Calculations with PBEsol, run in Quantum ESPRESSO, are made one candidate at a time to find which of 8 crystals of space group P6_3/mmc that contain sulfur reaches a maximum zone-centre phonon frequency without LO shift of 270.59 cm⁻¹, within 10.00 cm⁻¹. The table lists the mean nearest-neighbour distance of each candidate, taken from earlier calculations.

```
candidate,mean nearest-neighbour distance (Å)
Cs2S,3.47
Na2S,2.83
NaAuS,2.67
KNbS2,2.63
Rb2S,3.32
NaS,2.52
Hf2SN2,2.24
K2S,3.16
```

Earlier results indicate that, for crystals of space group P6_3/mmc that contain sulfur, the maximum zone-centre phonon frequency without LO shift is mostly lower where the mean nearest-neighbour distance is larger. The choice of candidates follows this pattern.

1. For Cs2S, the first candidate, the calculated maximum zone-centre phonon frequency without LO shift is 152.70 cm⁻¹.
2. Too low. A smaller mean nearest-neighbour distance should help, so K2S (3.16 Å) comes next and yields 211.34 cm⁻¹.
3. Next comes Na2S, whose mean nearest-neighbour distance of 2.83 Å is closest to the linear estimate of 2.85 Å. Its result is 273.38 cm⁻¹.

This is the crystal that was sought, and no further candidates need to be checked.